The question is at which biaxial strain in the (001) plane the lattice thermal conductivity at 300 K of C (diamond) reaches 1970.1 W/(m K). A tolerance of 30.0 W/(m K) is allowed. Calculations with PET-MAD-S 1.6 in UPET answer it. We can run the calculation at -2, -1, 0, +1 and +2 %, and at no other setting.

First run: at 0 %, the value is 2238.2 W/(m K). The value is too high. With one run, the direction is unclear. We add a run at +2 %, with result 1915.4 W/(m K). The results at 0 % and +2 % bracket the target. We try +1 %, which lies in between. The value is 2069.2 W/(m K). The target 1970.1 W/(m K) lies between the results for +1 % and +2 %. No setting exists between these two. Neither result is within the tolerance. The best available is +2 %, giving 1915.4 W/(m K). A line through both results meets the target at roughly +1.6 %.